**Screening films that contain gallium by surface energy**

Which of 9 films that contain gallium has a surface energy of 0.91 J/m², within 0.04 J/m²? Each candidate is calculated in turn. The calculations use PET-MAD-S 1.6+D3(BJ) in UPET.

For each candidate, the mean nearest-neighbour distance is known from previous calculations. The table collects these values.

\begin{tabular}{lrrr}
\hline
candidate & crystal structure & film & mean nearest-neighbour distance (Å) \\
\hline
Ga2BiSb(110) & I-42d & 6.7 Å & 2.67 \\
Al2GaAs2P(100) & Imm2 & 8.0 Å & 2.37 \\
Al4GaAsP4(11-20) & R3m & 5.8 Å & 2.34 \\
GaIn3N4(11-20) & R3m & 5.2 Å & 2.00 \\
AlGaIn2P4(11-20) & P3m1 & 6.1 Å & 2.40 \\
GaB2As3(100) & Imm2 & 3.6 Å & 2.06 \\
GaInN2(10-10) & R-3m & 4.5 Å & 1.98 \\
Ga3SbAsP(11-20) & P3m1 & 4.1 Å & 2.40 \\
GaInSbAs(11-20) & R3m & 6.6 Å & 2.53 \\
\hline
\end{tabular}

Earlier results cover films that contain gallium. In them, a lower surface energy usually accompanies a larger mean nearest-neighbour distance. That trend guides which candidate comes next.

A first calculation for GaIn3N4(11-20) gives 1.70 J/m².

The result is above the target. So a crystal with a larger mean nearest-neighbour distance comes next: AlGaIn2P4(11-20), at 2.40 Å. It yields 0.89 J/m².

That is the crystal looked for. No further candidates are needed.